We calculate the minimum direct gap of 17 crystals of four elements one by one with PBEsol in the unnamed code until one reaches 0.4 eV within 0.1 eV.

Earlier calculations give the mean nearest-neighbour distance of each candidate, as the following table lists.

| candidate | mean nearest-neighbour distance (Å) |
|---|---|
| ScAl2InN4 (P3m1) | 1.96 |
| YInCdO4 (R3m) | 2.18 |
| Mg2SiSnO6 (R3) | 1.88 |
| CuAu2PS4 (I-4) | 2.21 |
| NaLaZr2O6 (Imm2) | 2.14 |
| Hf2TiGeO8 (Pmm2) | 1.96 |
| MgCdHg3S5 (Imm2) | 2.51 |
| ZnBeGe2N4 (I-4) | 1.84 |
| Y2ScAlO6 (P-6m2) | 2.01 |
| Ba2Sc3GaO8 (P3) | 2.03 |
| NaLiCu2S2 (Immm) | 2.27 |
| AlGaBN3 (P3m1) | 1.73 |
| Na2TlAgO2 (I4mm) | 2.15 |
| Ba2BiSbO6 (R-3) | 2.18 |
| La2MgGeO6 (R-3) | 2.01 |
| CrAg6GeS8 (Pm) | 2.28 |
| Sr2ZrPbO6 (Amm2) | 2.16 |

The choice follows a trend from earlier results for crystals of four elements: where the mean nearest-neighbour distance is larger, the minimum direct gap is mostly smaller.

1. The first candidate is AlGaBN3, and its minimum direct gap comes out as 3.3 eV.
2. Since the result is too high, the next candidate has a larger mean nearest-neighbour distance. We choose NaLaZr2O6 (2.14 Å) and obtain 3.8 eV.
3. With NaLaZr2O6, the search moves away from the target instead of toward it, so the mean nearest-neighbour distance is not the only factor. We continue with MgCdHg3S5, whose mean nearest-neighbour distance is larger at 2.51 Å, because the last result is too high. This yields 0.3 eV.

The value lies within the tolerance, so this is the crystal in question and no further candidates need checking.